Which of 14 crystals that contain zinc has a formation energy of -2.473 eV/atom, to within 0.100 eV/atom? To answer this, candidates are calculated one after another with r2SCAN, using the unnamed code.

For each candidate, the mean nearest-neighbour distance has been determined in earlier calculations. These values are as follows.

```
candidate	mean nearest-neighbour distance (Å)
MgZn2Te3 (P3m1)	2.6700
SrTaZnO4 (I4mm)	2.0010
ZnBe3SeS3 (R3m)	2.1585
ZnAlCu12Bi2 (P-6m2)	2.5617
Zn2CdSe3 (P6_3mc)	2.4843
Zn3GaN4 (P-43m)	1.9392
HfZn2Ga (P4/mmm)	2.7969
Zn3Te2Se (Imm2)	2.5236
Zn5PbTe5S (P3m1)	2.6059
ZnHgTeSe (P3m1)	2.6093
Zn3CdTe4 (Pmm2)	2.6717
MgZnAl2Ga2O8 (Imm2)	1.9329
ZnS2O5 (Pbcn)	1.6025
Mg3ZnIn2 (P-62m)	2.9825
```

Earlier results for crystals that contain zinc show that those with a larger mean nearest-neighbour distance mostly have a higher formation energy, and this guides the choice of candidates.

The search started from Zn5PbTe5S, for which the calculated formation energy is -0.518 eV/atom. Since the value exceeds the target, the next candidate was chosen with a smaller mean nearest-neighbour distance. This is MgZnAl2Ga2O8, at 1.9329 Å, and the result was -2.629 eV/atom. From a linear estimate through the last two points, a mean nearest-neighbour distance of about 1.9826 Å is expected to meet the target. SrTaZnO4, with 2.0010 Å, lies closest, and it gave -2.490 eV/atom. As this agrees with the target of -2.473 eV/atom, the crystal in question is the one sought, found after three runs.